We searched 12 crystals that contain caesium for one with a maximum zone-centre phonon frequency without LO shift of 207.2 cm⁻¹, within 20.0 cm⁻¹, computing the maximum zone-centre phonon frequency without LO shift of each candidate in turn with SevenNet-0 in SevenNet 0.13.0. Earlier calculations give the mean nearest-neighbour distance of each candidate, listed below.

| candidate | mean nearest-neighbour distance (Å) |
|---|---|
| CsLiNb2O6 (R32) | 2.1847 |
| CsNaPb2F6 (R3) | 2.4962 |
| CsTlF3 (cubic perovskite) | 2.5970 |
| CsLuC2O6 (C2/c) | 1.5612 |
| CsMo2Se6 (Fd-3m) | 2.6861 |
| CsTlBr3 (cubic perovskite) | 3.1815 |
| Cs3PBr6 (Fm-3m) | 2.9675 |
| CsCdF3 (cubic perovskite) | 2.4732 |
| CsLaCl4 (R-3m) | 2.9751 |
| Cs3FeF6 (Fm-3m) | 2.3487 |
| CsLaTiNbO6 (F-43m) | 2.1941 |
| CsLaTi2O6 (P4/mmm) | 2.1510 |

Since crystals that contain caesium with a larger mean nearest-neighbour distance have mostly shown a lower maximum zone-centre phonon frequency without LO shift in earlier results, the candidates are chosen with this in mind. Starting with CsLiNb2O6, we obtain 813.0 cm⁻¹. The result exceeds the target, so the next choice was Cs3PBr6, with its larger mean nearest-neighbour distance of 2.9675 Å. It gives 230.5 cm⁻¹. A straight line through the last two results puts the target at a mean nearest-neighbour distance of about 2.9988 Å. Of the remaining candidates, CsLaCl4 (2.9751 Å) comes nearest, and it gives 214.4 cm⁻¹. The result falls within the tolerance, so this is the crystal the search was looking for.